## Tuning the volume per atom of TiNbN2 (P4/mmm) by share of N replaced by C

The aim was to find the share of N replaced by C at which TiNbN2 (P4/mmm) attained a volume per atom of 10.563 Å³ within 0.030 Å³. Calculations were performed with PET-MAD-S 1.6 in UPET. Only the settings 0, 25, 50, 75 and 100 % were available for the calculations.

The search began at 75 %, which gave 10.648 Å³.

As the value lay above the target and its dependence on the setting was not yet known, a second point at 50 % was calculated. It gave 10.548 Å³. With this value within the tolerance, the search ended.